## A crystal among crystals of space group P-43m with the target Young's modulus

My goal was to find, among 9 crystals of space group P-43m, one whose Young's modulus comes to 33 GPa within 4 GPa. I ran CHGNet 0.3.0 calculations in the chgnet package for one candidate at a time.

Earlier calculations give the volume per atom for each candidate, as follows:

| candidate | volume per atom (Å³) |
|---|---|
| ZnCd3Te4 | 34.548 |
| Ga3InAs4 | 25.381 |
| ZnCd3Se4 | 28.184 |
| Ga4As3N | 20.560 |
| Si3GeC4 | 10.847 |
| SiGe3C4 | 11.730 |
| Ge7Sn | 25.361 |
| Ga4Sb3As | 28.270 |
| Al3InP4 | 21.912 |

Among crystals of space group P-43m, a larger volume per atom has mostly gone with a lower Young's modulus in earlier results. I let that steer which candidate to try.

The first candidate was Ga3InAs4. Its Young's modulus is 9 GPa. That was too low. I tried Al3InP4 next, with a volume per atom of 21.912 Å³, which is smaller, and found 39 GPa. The result exceeded the target, and a candidate with a larger volume per atom was chosen, Ge7Sn at 25.361 Å³. This gave 12 GPa. I've now made three runs in total and found no crystal that fits. Given the rule I followed in choosing candidates, the results point to a volume per atom somewhere from 21.912 Å³ to 25.361 Å³, yet no remaining candidate sits in that interval. Al3InP4 came nearest, with 39 GPa.